Searching crystals of space group C2/m for a chosen formation energy

The question here is which of 15 crystals of space group C2/m has a formation energy of -2.1844 eV/atom, within 0.1000 eV/atom. The formation energy is calculated one candidate at a time with PBEsol in VASP. The following table shows the mean nearest-neighbour distance of the candidates, which is known from earlier calculations.

```
candidate     mean nearest-neighbour distance (Å)
Ga3In5                                       3.12
BaW2S6                                       2.41
AlInCu2Sn2O8                                 1.99
WMo2                                         2.72
Mg3HgF8                                      2.01
Ba2BiSbO6                                    2.17
BaSrO4                                       1.84
Zn2Ni3Sn2                                    2.46
Y6AlInN8                                     2.32
Sc2Ga2InN5                                   2.16
Sr2BiSbO6                                    2.13
TaNO                                         1.95
Ni3Pd                                        2.47
LiVS2                                        2.41
Sr2SO5                                       1.78
```

The choice of candidates was guided by a trend seen in earlier results for crystals of space group C2/m: those with a larger mean nearest-neighbour distance mostly have a higher formation energy.

The first calculation is for Y6AlInN8 and gives -1.4907 eV/atom. Since the result is above the target, a crystal with a smaller mean nearest-neighbour distance is chosen next. This is Sr2BiSbO6, whose mean nearest-neighbour distance is 2.13 Å, and it gives -2.1554 eV/atom. This matches the target of -2.1844 eV/atom within the tolerance, so the search among the crystals ends here.